### Finding a crystal with a target effective hole mass among crystals of three elements

Among 8 crystals of three elements, we look for an effective hole mass of 1.0 mₑ, within 0.1 mₑ, by computing one candidate at a time with PBE+D3 in GPAW 26.7.0. All calculations use structures that we first relax with r2SCAN. We list the minimum direct gap of all candidates, taken from earlier calculations, in the table below.

```
candidate  structure  minimum direct gap (eV)
MgCd5S6           Cm                    1.417
ZnCd5S6           Cm                    1.196
LiAuCl2         R-3m                    1.421
LiAgCl2         R-3m                    2.886
LiCuCl2         R-3m                    1.746
AlPO4            I-4                    5.886
GaAlSb2       Pmc2_1                    0.524
Al3SbAs2        P3m1                    0.643
```

For crystals of three elements, a larger minimum direct gap mostly goes with a larger effective hole mass in earlier results. We use this trend to choose the next candidate. The first candidate is ZnCd5S6, whose effective hole mass comes out at 0.3 mₑ. This is too low, so we turn to a crystal with a larger minimum direct gap: LiCuCl2, with a minimum direct gap of 1.746 eV, gives 2.1 mₑ. A linear estimate from the last two results places the target near a minimum direct gap of 1.410 eV. The nearest remaining candidate, MgCd5S6 with 1.417 eV, yields 0.4 mₑ. From a straight line through the two most recent results, the target corresponds to a minimum direct gap of about 1.533 eV. The closest remaining crystal is LiAuCl2 (1.421 eV), with a result of 1.0 mₑ. This crystal fulfils the criterion, which concludes the search.